This section finds, by LDA calculations in GPAW, the strain along [11-20] under uniaxial stress at which the band gap of CdH2O2 (P-3m1) comes within 0.01 eV of 1.51 eV. The crystal structures were relaxed beforehand with r2SCAN+rVV10. Calculations are available only at 0, +1.5, +3 and +4.5 %.

Run 1: 0 %, result 1.54 eV. The value from the first run, taken at the outermost setting, was too high. This left one side of the range open, and +3 % was tried next, with the result 1.47 eV. A straight line through the last two results puts the target near +1.3 %. At +1.5 %, the nearest setting available, the value is 1.51 eV. This meets the target within the tolerance. No further runs were made.